To find which of 11 crystals that contain gallium reaches a formation energy of -1.0976 eV/atom, to within 0.0700 eV/atom, the candidates go through PBE calculations in Quantum ESPRESSO 7.5 one at a time. From earlier calculations, the mean nearest-neighbour distance of each candidate is already known:

\begin{tabular}{lrr}
\hline
candidate & structure & mean nearest-neighbour distance (Å) \\
\hline
GaAlSb2 & P-4m2 & 2.6905 \\
GaBi3O6 & R3 & 2.1349 \\
Y2GaN3 & P-3m1 & 2.3322 \\
GaInAsP & Pmm2 & 2.4841 \\
GaInAs2 & R3m & 2.5500 \\
GaIn5As6 & P3m1 & 2.6287 \\
YAl2GaO6 & R3 & 1.9472 \\
CrGaO3 & R3c & 1.9528 \\
GaAlSb2 & R3m & 2.6898 \\
Ga5InAs3P3 & P31m & 2.4356 \\
ScGaSb2Te5Se & Pm & 2.7407 \\
\hline
\end{tabular}

Earlier results for crystals that contain gallium show that those with a larger mean nearest-neighbour distance mostly have a higher formation energy. This guides the choice of the next candidate.

For YAl2GaO6, the first candidate, the result is -2.7403 eV/atom.

That is too low, so the next candidate should have a larger mean nearest-neighbour distance: GaInAsP, at 2.4841 Å. It gives -0.2861 eV/atom.

If the last two results are joined by a straight line, the target falls at a mean nearest-neighbour distance of roughly 2.3066 Å. Of the remaining crystals, Y2GaN3 (2.3322 Å) is nearest, and it yields -1.0666 eV/atom.

That is close enough to the target to end the search, after three runs, with this crystal.